I am looking for the pressure at which the band gap of FeS2 (Pnnm) comes to 1.89 eV (within 0.01 eV), using GLLB-SC in GPAW 26.7.0. I did not relax the structures in this step. They come from an earlier relaxation with PBEsol. Runs are possible only at 0, 5, 10 and 15 GPa, so the answer has to come from these settings.

At 0 GPa I get 1.75 eV.

First run: extreme setting, value too low. Remaining settings lie on one side. Run at 5 GPa gives 1.80 eV.

On a linear estimate through the last two runs, the target lies at about 14.0 GPa. I used 15 GPa, the nearest available, and obtained 1.89 eV.

Since this is within the tolerance, no further runs were needed.

The following table gathers the runs discussed above, listed in the sequence in which I performed them.

| pressure (GPa) | band gap (eV) |
|---|---|
| 0 | 1.75 |
| 5 | 1.80 |
| 15 | 1.89 |